# Finding the right strain along [111] under uniaxial stress for the mean nearest-neighbour distance of Li3Bi (Fm-3m)

Which strain along [111] under uniaxial stress puts the mean nearest-neighbour distance of Li3Bi (Fm-3m) at 2.89 Å, allowing 0.01 Å either way? Runs with PET-OMat-S in UPET provide the answer. The calculations could be run only at -2.25, -1.5, -0.75 and 0 %.

The search begins at 0 %, which gives 2.91 Å.

The result is too high. Basic physics says that stretching a crystal usually moves its atoms apart. This makes -0.75 % the sensible next setting. It returns 2.89 Å.

It lies within the tolerance of the target. No further run is needed.